Finding the biaxial strain in the (001) plane at which SiGe4Sn3 (Cm) reaches a target density

Using VASP with PBE, runs at several settings were made to find the biaxial strain in the (001) plane at which the density of SiGe4Sn3 (Cm) is 4.999 g/cm³, within 0.007 g/cm³. Only the settings -1, -0.5, 0, +0.5 and +1 % were available for the runs.

The first run, at 0 %, gives 5.031 g/cm³. Physics gives a clear hint here: stretching a crystal usually lowers its density. With the value too high, the next setting to try was +1 %, and it produced 4.965 g/cm³.

The last two runs give a straight line that meets the target at roughly +0.48 %, and the run at the closest available setting, +0.5 %, gives 4.997 g/cm³. This meets the target of 4.999 g/cm³ within the tolerance, which brought the search to an end.